This memo covers a search through 9 crystals of space group P4_2/mnm for a minimum direct gap of 1.404 eV, with a tolerance of 0.200 eV. I run HSE06 calculations in VASP on one candidate at a time. I did not relax the structures in this step. They had been relaxed with r2SCAN beforehand. The table below gives the known mean atomic mass of each candidate.

```
candidate  mean atomic mass (u)
AlAs                      50.95
BeO                       12.51
CdSe                      95.69
InP                       72.90
Ga3Os                     99.85
GaP                       50.35
MgSb2O6                   40.42
HfO2                      70.16
AlP                       28.98
```

Earlier results for crystals of space group P4_2/mnm show that those with a higher mean atomic mass mostly have a smaller minimum direct gap. This relation guides the choice among the candidates.

Starting with BeO, I obtain a minimum direct gap of 9.192 eV. That is too high, so the next candidate should have a higher mean atomic mass. I chose Ga3Os, whose mean atomic mass is 99.85 u. It gives 1.514 eV. The result meets the target value 1.404 eV, so this is the crystal I was looking for.